## Finding the pressure that gives CuBiSeO (P4/nmm) a chosen band gap

This section determines the pressure that brings the band gap of CuBiSeO (P4/nmm) to 1.140 eV within 0.020 eV. The calculations use mBJ in VASP 6.6.1. All structures enter these calculations after a prior relaxation with r2SCAN. Our calculations admit no settings other than 0, 2.5, 5, 7.5 and 10 GPa.

The first run, at 0 GPa, gives 0.782 eV. An extreme setting starts the search, and its result falls short of the target. This leaves candidates on one side only. Among them, 2.5 GPa comes next and gives 0.884 eV. We continue in the same direction, since the last step does not go far enough, and run at 5 GPa. This gives 0.975 eV. A linear estimate from the last two runs places the target near 9.5 GPa. We run at 10 GPa, the closest available setting, and obtain 1.131 eV. The value falls within the tolerance, which concludes the search.